Which of these 14 crystals that contain tellurium has a band gap of 2.615 eV, to within 0.060 eV? To find out, we calculate the band gap for one candidate at a time, using PBE0@PBE in GPAW 26.7.0. Before these calculations, the crystal structures had been relaxed with r2SCAN+D3(BJ). Before we start, it helps to look at the known mean atomic mass of each candidate, listed below.

<table>
<tr><th>candidate</th><th>mean atomic mass (u)</th></tr>
<tr><td>Al4Ga2In2Te3Se5 (Pm)</td><td>78.4</td></tr>
<tr><td>Ga2TeSe (Cm)</td><td>86.5</td></tr>
<tr><td>W3MoTeS7 (Cm)</td><td>83.3</td></tr>
<tr><td>W4Te3Se5 (Cm)</td><td>126.1</td></tr>
<tr><td>HgTe (P3_221)</td><td>164.1</td></tr>
<tr><td>TeH2O4 (P2_12_12_1)</td><td>27.7</td></tr>
<tr><td>As4TeSeS4 (Imm2)</td><td>63.4</td></tr>
<tr><td>In8Te3Se3S2 (Pm)</td><td>100.1</td></tr>
<tr><td>MoTe4Br (P-1)</td><td>114.4</td></tr>
<tr><td>Bi5SbTe9 (Cm)</td><td>154.3</td></tr>
<tr><td>As2TeS2 (I4_1md)</td><td>68.3</td></tr>
<tr><td>ZrGeTe4 (Cmc2_1)</td><td>112.4</td></tr>
<tr><td>Bi2Sb4Te3Se6 (C2/m)</td><td>117.4</td></tr>
<tr><td>WMoTeS3 (Pm)</td><td>83.9</td></tr>
</table>

Among crystals that contain tellurium, a higher mean atomic mass mostly goes together with a smaller band gap, as earlier results show. This gives us a useful hint for choosing the next candidate.

1. Our first choice is HgTe, and the calculation gives 1.663 eV.
2. Too low. So the next pick has a lower mean atomic mass. Bi2Sb4Te3Se6, with 117.4 u, gives 1.269 eV.
3. The result for Bi2Sb4Te3Se6 moved away from the target, against the rule of thumb. So the mean atomic mass is not all that matters here. We continue the search. Since the value is too low, a crystal with a lower mean atomic mass is chosen next. This is As4TeSeS4, with 63.4 u, and it gives 2.839 eV.
4. The last two results define a straight line, and that line meets the target at a mean atomic mass of about 71.1 u. Of the remaining candidates, As2TeS2, with 68.3 u, is the best match. It gives 2.616 eV.

This lies close enough to 2.615 eV, so the search ends with this crystal after four runs.